At what biaxial strain in the (0001) plane does the volume per atom of MgI2 (R-3m) come to 35.04 Å³, give or take 0.10 Å³? This search answers the question with PET-OMat-S+D3(BJ) calculations run in UPET 0.3.1. Runs are available at -1.5, 0, +1.5 and +3 % and at no other settings.

At 0 %, the starting point, the calculation yields 33.54 Å³. The value obtained so far is too low. Since stretching a crystal usually gives it more volume, the next run uses +1.5 %, which gives 34.30 Å³. A straight line through the last two runs reaches the target at about +3.0 %. The nearest available setting is +3 %, which gives 35.01 Å³. With this result inside the tolerance, we stop after three runs.

The following table gathers the runs described above, kept in the order in which they were done.

\begin{tabular}{lr}
\hline
strain (\%) & volume per atom (Å³) \\
\hline
0 & 33.54 \\
1.5 & 34.30 \\
3 & 35.01 \\
\hline
\end{tabular}